Which of the films that contain nitrogen reaches a target ionisation energy

We search among 13 films that contain nitrogen for one with an ionisation energy of 3.0 eV within 0.1 eV, computing one candidate at a time with r2SCAN in VASP.

We take the mean nearest-neighbour distance of each candidate from earlier calculations and collect it in the table below.

| candidate | crystal structure | film | mean nearest-neighbour distance (Å) |
|---|---|---|---|
| YN(110) | rock salt | 10.3 Å | 2.281 |
| Sn3N4(0001) | P6_3/m | 5.2 Å | 2.005 |
| Ca2AuN(110) | Cmcm | 10.3 Å | 2.446 |
| Ga2AsN(11-20) | R3m | 3.6 Å | 1.992 |
| CsCSN(100) | Pnma | 4.1 Å | 1.770 |
| Sc4InN5(010) | Immm | 9.0 Å | 2.217 |
| MgSiN2(11-20) | R-3m | 4.2 Å | 1.883 |
| Ge2N2O(110) | Cmc2_1 | 9.8 Å | 1.772 |
| Al2GaN3(11-20) | P-3m1 | 8.7 Å | 1.947 |
| Si3N4(0001) | P6_3/m | 5.9 Å | 1.655 |
| B3P2N(100) | Imm2 | 7.5 Å | 1.666 |
| Li2CN2(100) | I4/mmm | 5.5 Å | 1.533 |
| CaLiN(010) | Pnma | 7.3 Å | 2.065 |

Among films that contain nitrogen, a larger mean nearest-neighbour distance has mostly gone together with a lower ionisation energy in earlier results, and the search makes use of this.

The first candidate is Sn3N4(0001), and its ionisation energy comes out as 5.8 eV.

Too high. Next comes Ca2AuN(110), with a larger mean nearest-neighbour distance of 2.446 Å. We obtain 2.5 eV.

The last two results define a line that meets the target at a mean nearest-neighbour distance of roughly 2.379 Å. We choose YN(110), with 2.281 Å, and get 2.9 eV.

That is within the tolerance, so the search has found its crystal.